The task is to find the strain along a shortest lattice vector under uniaxial stress at which InSe (single layer) has a band gap of 1.309 eV, within 0.020 eV, using LDA (VWN) calculations in FLEUR MaX-R8.1. These values rest on structures that had already been relaxed with a different method, PBEsol. The calculations can only be run at a fixed set of settings: 0, +1, +2 and +4 %.

Starting at 0 %, the calculation gives 1.641 eV.
With the first run at a limit of the range and its value too high, the remaining candidates all lie on one side. Trying +2 % next gives 1.476 eV.
A straight line through the last two runs reaches the target at about +4.0 %. The nearest available setting is +4 %, which gives 1.312 eV.
With that, the target of 1.309 eV is met within the tolerance after three runs.